Using MACE-MPA-0+D3(BJ) in MACE, we calculate the shear modulus of 14 crystals of space group R-3m one at a time until one reaches 172.0 GPa, within 6.0 GPa. Previous calculations supply the volume per atom for all candidates, which the table shows.

```
candidate    volume per atom (Å³)
AlGaAg2O4                    11.7
SiGe5N8                       9.7
CaHgO2                       17.4
GaCuS2                       18.8
CsLaTe2                      42.6
NaLaTe2                      33.0
MgGeN2                        9.6
Li7Cu2N3                     10.5
Sc3Zn2GaO8                   11.7
Si5PbN8                       9.4
MnBi2Te2Se2                  27.9
InS                          27.1
KSbS2                        25.8
LuAl2CNO                     11.6
```

Among crystals of space group R-3m, a larger volume per atom mostly goes with a lower shear modulus, according to earlier results. This guides our next pick.

The first candidate is GaCuS2. It gives 21.0 GPa.

The result falls short, so we pick Si5PbN8, whose volume per atom is smaller at 9.4 Å³. We obtain 178.0 GPa.

The result lies within the tolerance of the target, which makes this the crystal we seek.